**Screening crystals of space group F-43m for a target effective hole mass**

One candidate at a time, r2SCAN calculations in GPAW give the effective hole mass of 13 crystals of space group F-43m, until one reaches 0.33 mₑ within 0.03 mₑ. Earlier calculations provide the band gaps below for the candidates.

```json
[
  {"candidate": "NaLiSiH6", "band gap (eV)": 2.131},
  {"candidate": "LaHfAlPbO6", "band gap (eV)": 3.680},
  {"candidate": "LaTiAlPbO6", "band gap (eV)": 2.894},
  {"candidate": "CsKNaAlH6", "band gap (eV)": 2.846},
  {"candidate": "LaZrAlPbO6", "band gap (eV)": 3.619},
  {"candidate": "Hf5SiN8", "band gap (eV)": 1.469},
  {"candidate": "CsKLaAgCl6", "band gap (eV)": 3.973},
  {"candidate": "BaLaTiAlO6", "band gap (eV)": 3.255},
  {"candidate": "SiGe5N8", "band gap (eV)": 2.485},
  {"candidate": "CaY4CdSe8", "band gap (eV)": 1.747},
  {"candidate": "LaAlSnPbO6", "band gap (eV)": 3.897},
  {"candidate": "LiScRhSb", "band gap (eV)": 0.978},
  {"candidate": "CsKAgSbCl6", "band gap (eV)": 1.577}
]
```

Earlier results for crystals of space group F-43m show that those with a larger band gap mostly have a larger effective hole mass, which guides the choice.

The first candidate is LaHfAlPbO6, with an effective hole mass of 0.89 mₑ. Too high, so we move to a smaller band gap: CsKAgSbCl6, with 1.577 eV, gives 0.39 mₑ. Linear estimation from the last two results suggests a band gap near 1.325 eV. Among the remaining crystals, Hf5SiN8 with 1.469 eV is closest and gives 0.73 mₑ. With Hf5SiN8, the result moved away from the target despite its band gap. The band gap is thus only a partial guide, and the search proceeds. Since the value exceeds the target, LiScRhSb follows, with a smaller band gap (0.978 eV) and a result of 0.33 mₑ. This lies within tolerance, so this crystal is the one sought.